For WMoO6 (Amm2), the aim is a strain normal to the plane of -1.7 %, within 0.2 %. The question is what biaxial strain in the (001) plane gets there, and PBEsol calculations in the unnamed plane-wave code answer it. The calculations can only be run at a fixed set of settings: -2, -1, +1 and +2 %.

The search opens at -1 %, with a result of 1.0 %. The result so far is too high, and physics points the way: a crystal that is stretched in a plane usually gets thinner across it. Moving accordingly to +2 % gives -1.8 %. That is within the tolerance, so the search ends after two runs.